## Finding the biaxial strain in the (0001) plane that gives Mg3CdTeS3 (P3m1) the wanted band gap

The goal is a band gap of 2.249 eV for Mg3CdTeS3 (P3m1), with a tolerance of 0.010 eV, and the setting we vary is the biaxial strain in the (0001) plane. Each run is a GLLB-SC calculation in GPAW. Before these calculations, the crystal structures had already been relaxed with r2SCAN. The set of possible runs is limited to -1, 0, +1 and +2 %.

The first run, at +2 %, gives 2.324 eV. So the opening run was at the edge of the range, and it gave too high a value. There is no room to go further out, which means every remaining candidate is on one side. We take +1 % next and get 2.247 eV.

So the result falls within the tolerance, and the search is finished after two runs. For exactly 2.249 eV, interpolation between the runs gives a setting of about +1.03 %.